Calculations with PBEsol in VASP 6.6.1 were used to find the pressure giving Cd3Te2Se (P-3m1) a lattice parameter a of 4.139 Å, within 0.004 Å. Only the settings 0, 1.5, 3 and 4.5 GPa were available for the runs.

The run at 4.5 GPa came first and gave 4.049 Å. With the value so far too low, the search moved to the side indicated by the physics, because pressure usually shortens the lattice parameters. The run at 1.5 GPa gave 4.104 Å. A straight line through the last two runs reached the target at about -0.4 GPa. The nearest setting available, 0 GPa, gave 4.136 Å. The value lay within the tolerance, which ended the search.

A record of all runs, in the order in which they were performed, is given below.

```
pressure (GPa)	a (Å)
4.5	4.049
1.5	4.104
0	4.136
```